# Which of the films that contain zinc has the wanted ionisation energy

We seek, among 9 films that contain zinc, a crystal whose ionisation energy is 5.76 eV, to within 0.03 eV. Candidates are calculated one after another with PBEsol in the unnamed code.

For each candidate, the band gap is already known from previous calculations. The table below shows these values.

| candidate | crystal structure | film | band gap (eV) |
|---|---|---|---|
| Mg2ZnCdO4(11-20) | P3m1 | 5.0 Å | 1.84 |
| Mg2Zn3TeSe4(11-20) | R3m | 6.2 Å | 2.14 |
| Zn4Se3S(11-20) | R3m | 7.9 Å | 2.04 |
| ZnGaAgSe3(010) | Cm | 4.0 Å | 1.83 |
| Zn5TeSe4(100) | I-4m2 | 6.1 Å | 1.56 |
| ZnSnAsP(010) | Cc | 8.1 Å | 0.53 |
| ZnTe(11-20) | P6_422 | 11.4 Å | 0.43 |
| ZnInAsSe(11-20) | R3m | 4.2 Å | 1.85 |
| MgZnO2(11-20) | R-3m | 6.0 Å | 0.90 |

In earlier results for films that contain zinc, the band gap and the ionisation energy mostly rise together, so a larger band gap points to a higher ionisation energy. This rule informs the choice. Starting with ZnSnAsP(010), we obtain 5.02 eV. Since the value is too low, the next candidate should have a larger band gap. For ZnGaAgSe3(010) (1.83 eV), the result is 5.50 eV. The result falls short of the target. We therefore turn to Zn4Se3S(11-20), whose band gap of 2.04 eV is larger. Its value is 5.78 eV. This lies within the tolerance. This crystal is the one that was sought.